The question is at which biaxial strain in the (001) plane the Drude plasma energy of NbSiAs (P4/nmm) reaches 2.225 eV, within 0.009 eV. We answer it with PBEsol calculations in the unnamed code. The set of possible runs is limited to -3.6, -2.4, -1.2 and 0 %.

At -2.4 %, the first calculation comes out at 2.135 eV. The result is too low. To find out which direction helps, we make a second run at -1.2 %, which comes out at 2.101 eV. That step went the wrong way, so we go to the other side, to -3.6 %. It gives 2.225 eV. This is close enough to the target of 2.225 eV, and we can stop.